Tuning the mean nearest-neighbour distance of Mg2SnS3 (P-3m1) by thickness of a film with (10-10) faces

At which thickness of a film with (10-10) faces does the mean nearest-neighbour distance of Mg2SnS3 (P-3m1) come to 2.43 Å? The answer is found by calculations with r2SCAN+D3(BJ) in the unnamed plane-wave code. A deviation of up to 0.01 Å is accepted. Only the settings 6.6, 9.8, 13.1 and 16.4 Å are available for runs.

At 16.4 Å, the first run gives 2.52 Å. An extreme setting was used first. Its result is too high. This leaves the settings on one side only. The workflow selects 9.8 Å from them and obtains 2.48 Å. The last step went in the right direction but not far enough. The next run goes further, to 6.6 Å. It gives 2.43 Å. This value lies within the tolerance. The search is complete after three runs.